Searching films that contain scandium for a wanted electron affinity

Sought is a crystal among 11 films that contain scandium whose electron affinity lies within 0.1 eV of 1.7 eV. Calculations use SCAN in VASP 6.6.1, one candidate after another. The crystal structures were relaxed beforehand with another method, PBEsol. Known band gaps of the candidates, from earlier calculations, are listed below.

| candidate | crystal structure | film | band gap (eV) |
|---|---|---|---|
| Sc2GeTe4(100) | I-4m2 | 8.7 Å | 0.56 |
| Sc3Al2N5(001) | Immm | 15.2 Å | 0.95 |
| ScAlN2(110) | P4/mmm | 6.4 Å | 1.68 |
| ScAl5SeC3S2(10-10) | – | 10 Å, Sc at the surface | 1.81 |
| ScAlGaN3(110) | I4mm | 8.6 Å | 1.91 |
| ScAl3O6(0001) | – | 9 Å, Sc at the surface | 2.25 |
| Sc2AlGaN4(110) | P4/mmm | 10.8 Å | 0.74 |
| ScInN2(110) | P4/mmm | 11.4 Å | 0.34 |
| Sc3AlN4(010) | P2_1/m | 4.6 Å | 1.48 |
| Y2ScInN4(110) | P4mm | 9.5 Å | 1.38 |
| Sc4AlN5(110) | C2/m | 8.8 Å | 1.00 |

Among films that contain scandium, a larger band gap has mostly gone with a smaller electron affinity in earlier results, so the search uses this as a guide.

The search begins with Sc4AlN5(110), which gives 2.3 eV. Since the value is too high, the search moves to a larger band gap. The choice is Y2ScInN4(110) (1.38 eV), which gives 2.2 eV. To bring the value down, ScAl5SeC3S2(10-10) is taken next, since its band gap is larger (1.81 eV). The result is 1.7 eV. This is the crystal that was looked for, so the search ends here.